For Ga3InTe2Se2 (P3m1), we are looking for the biaxial strain in the (0001) plane that gives a density of 5.266 g/cm³ within 0.010 g/cm³. Each run is a PET-OMat-S+D3(BJ) calculation in UPET. Runs are only possible at -1, 0, +1 and +2 %.

Starting from 0 %, we get 5.407 g/cm³. Our current value is too high, and stretching a crystal usually lowers its density. That tells us which side to search, so the next setting was +1 %, giving 5.332 g/cm³.

From the last two points, a straight line hits the target at roughly +1.9 %. The closest setting on offer is +2 %, with a result of 5.262 g/cm³. We are now within the tolerance of the target, so no further runs are needed. In total the search took three runs.